**Which biaxial strain in the (010) plane yields the wanted minimum direct gap for Sr2TaBiO6 (Amm2)**

At what biaxial strain in the (010) plane does Sr2TaBiO6 (Amm2) have a minimum direct gap of 1.383 eV, within 0.030 eV? PBEsol runs in VASP are used to find out. At -2, -1, 0, +1 and +2 % a run is possible, and at no other setting.

Run one: 0 %, giving 1.629 eV.

Above target. A second run at −2 % is needed to see the direction, and it gives 1.911 eV.

The last two results, joined by a straight line, point to about +1.7 %. At +2 %, the closest setting, the value is 1.363 eV.

That is within the tolerance of the target, so the search ends.